Calculations with PET-MAD-S 1.6 in UPET determine the biaxial strain in the (0001) plane at which the volume per atom of ZnBeS2 (P3m1) comes to 16.2 Å³, within 0.1 Å³. Runs can be performed at -3, -1.5, 0, +1.5 and +3 % and at no other setting.

First run: 0 %, with 17.0 Å³.

The current value is too high. It is known that stretching a crystal usually gives it more volume, so the search moves to -3 % and obtains 16.2 Å³. The result is within the tolerance, so the search stops here, after two runs.